### Which of the films with (11-20) faces that contain tellurium has the wanted ionisation energy

Calculations in the unnamed code with PBEsol give the ionisation energy of one candidate at a time. The search covers 11 films with (11-20) faces that contain tellurium. The target is 5.235 eV, within 0.040 eV.

The band gap of every candidate is known from earlier calculations. Here they are.

```
candidate	crystal structure	film	band gap (eV)
MgZn4Te5(11-20)	R3m	6.5 Å	1.581
Hg5Te2Se2S(11-20)	R3m	4.4 Å	1.192
GaHgSbTe(11-20)	R3m	8.9 Å	0.742
Mg2Zn3TeSe4(11-20)	R3m	6.2 Å	2.141
MgZnHgTe3(11-20)	P3m1	6.7 Å	1.519
Cd2TeSe(11-20)	P3m1	13.3 Å	1.113
MgTe(11-20)	NiAs type	12.5 Å	1.296
TlBiTe2(11-20)	R-3m	4.5 Å	0.954
Mn3Cd2Te5(11-20)	R3m	4.5 Å	0.366
MgCd3Te4(11-20)	R3m	4.6 Å	2.183
GaBiTeO6(11-20)	P312	10.4 Å	2.051
```

Among films with (11-20) faces that contain tellurium, a larger band gap mostly goes with a higher ionisation energy. Earlier results show this. We use it to pick the next candidate.

First up: MgCd3Te4(11-20), with an ionisation energy of 5.511 eV. That is too high. So a crystal with a smaller band gap comes next: GaBiTeO6(11-20), whose band gap is 2.051 eV. It gives 7.125 eV. For GaBiTeO6(11-20), the value went the wrong way. So band gap alone does not decide the result. We continue. Since the result is too high, Mn3Cd2Te5(11-20), whose band gap is smaller at 0.366 eV, was calculated next, giving 4.604 eV. Draw a straight line through the last two results. It reaches the target near a band gap of 0.788 eV. The closest remaining candidate is GaHgSbTe(11-20) (0.742 eV), which gives 4.808 eV. The linear estimate is a band gap of about 1.529 eV. Nearest among the rest is MgZnHgTe3(11-20), with 1.519 eV. Its result is 5.234 eV. That is close enough to 5.235 eV. The search ends after five runs.